At which pressure does the volume per atom of Na2S (P6_3/mmc) reach 18.40 Å³, within 0.20 Å³? We answer this with CHGNet 0.3.0 calculations in the chgnet package. Keep in mind that runs exist for 0, 2, 4 and 8 GPa only.

The first run, at 0 GPa, gives 20.46 Å³. At this point the result is too high, and pressure lowers the volume per atom. The search therefore continues with 2 GPa, which yields 19.21 Å³.

Fitting a straight line through the last two runs gives about 3.3 GPa for the target. The next run is therefore at 4 GPa, the nearest available setting, and gives 18.50 Å³. That meets the target of 18.40 Å³ within the tolerance, and the search ends.

The table gives the complete set of runs described above, from first to last.

```
pressure (GPa),volume per atom (Å³)
0,20.46
2,19.21
4,18.50
```